## Band gap of Al3GaIn2N6 (Cm) as a function of strain along [100] under uniaxial stress

The question is which strain along [100] under uniaxial stress brings the band gap of Al3GaIn2N6 (Cm) to 1.56 eV, with a tolerance of 0.01 eV. It is answered with PBE+D3(BJ) calculations in CP2K 2026.2. The calculations use geometries relaxed earlier with PBEsol. No runs can be made at settings other than -2.4, -1.2, 0, +1.2 and +2.4 %.

The initial run is at 0 %. It gives 1.63 eV. A second run at −1.2 % is needed to establish the direction, since the first value is too high. It gives 1.70 eV. Fitting a straight line to the last two results puts the target near +1.2 %. The run is made at +1.2 %, the nearest available setting, giving 1.56 eV. This is within the tolerance, and the search ends here.